We look for the biaxial strain in the (0001) plane that brings the band gap of WS2 (P6_3/mmc) to 0.651 eV, with a tolerance of 0.010 eV. Each run uses PBE+D3(BJ) in GPAW 26.7.0. Only the settings -1.5, 0, +1.5 and +3 % are available for runs.

The first run, at 0 %, gives 0.874 eV.

This lies too high. To learn which way the value moves, a second run at -1.5 % follows, giving 0.898 eV.

The direction was wrong. A run at +1.5 %, on the opposite side, gives 0.861 eV.

Still short of the target, you push on to +3 %. The result is 0.649 eV.

That meets the target within the tolerance. The search ends here, after four runs.

The interpolated setting for exactly 0.651 eV is about +2.99 %.